## A wanted mean nearest-neighbour distance and where to find it among crystals that contain germanium

In this example we search 9 crystals that contain germanium for a mean nearest-neighbour distance of 2.492 Å, allowing 0.009 Å, and we calculate the mean nearest-neighbour distance of one candidate at a time with PET-OMAD-S in UPET.

We already know the mean atomic mass of all the candidates, and it is given in the following table.

\begin{tabular}{lrr}
\hline
candidate & structure & mean atomic mass (u) \\
\hline
SiGe3 & P-3m1 & 61.5 \\
ZrTiGe2 & P4/mmm & 71.1 \\
Si13Ge & R3 & 31.3 \\
Si2GeC & Ama2 & 35.2 \\
GeSn & P2\_1 & 95.7 \\
Ge2Sn & C2/m & 88.0 \\
SiGe10Sn & Pm & 72.8 \\
Pd5PtGe3 & Amm2 & 105.0 \\
SiGe7 & C2/m & 67.1 \\
\hline
\end{tabular}

Within crystals that contain germanium, earlier results show that a larger mean nearest-neighbour distance is mostly found together with a higher mean atomic mass, and we let this guide the choice. We start with ZrTiGe2, whose mean nearest-neighbour distance comes out as 2.638 Å. As the last result is too high, we pick SiGe3, whose mean atomic mass of 61.5 u is lower, and find 2.418 Å. The straight line through the two most recent results reaches the target at a mean atomic mass of about 64.7 u. Choosing the nearest remaining crystal, SiGe7 with 67.1 u, we find 2.421 Å. At this point the search can go no further. The rule we have followed, together with what the calculations have shown, puts the mean atomic mass of the wanted crystal somewhere between 67.1 u and 71.1 u, yet none of the remaining candidates lies there. Of everything computed in the three runs, the value for SiGe7 came closest, at 2.421 Å.